For Y8Te3SO8 (P4/mmm), the mean nearest-neighbour distance is to be brought to 2.414 Å within 0.002 Å by choosing the pressure. Runs use PBEsol in Quantum ESPRESSO. Runs are possible only at 0, 2, 4 and 8 GPa.

The search begins at 0 GPa, which gives 2.441 Å. 2 GPa is tried next because the value so far is too high and pressure usually brings the atoms closer together. The result is 2.427 Å. A straight line through the last two runs reaches the target at about 3.9 GPa. The nearest available setting, 4 GPa, gives 2.415 Å. That is within the tolerance, so the search ends here.